Biaxial strain in the (110) plane needed for a given volume per atom in CaMgFeH6 (F-43m)

This search looks for the biaxial strain in the (110) plane at which the volume per atom of CaMgFeH6 (F-43m) comes to 8.48 Å³, to within 0.01 Å³. SevenNet-0 calculations, run in SevenNet 0.13.0. The available settings are -1.5, -0.75, 0, +0.75 and +1.5 %, and no others can be run.

Starting at +0.75 %: 8.57 Å³. Current result: too high. Because stretching a crystal usually gives it more volume, 0 % is the setting to try next. The run gives 8.56 Å³. Continuing past the last setting, -1.5 % gives 8.48 Å³. Close enough to the target of 8.48 Å³. Search finished.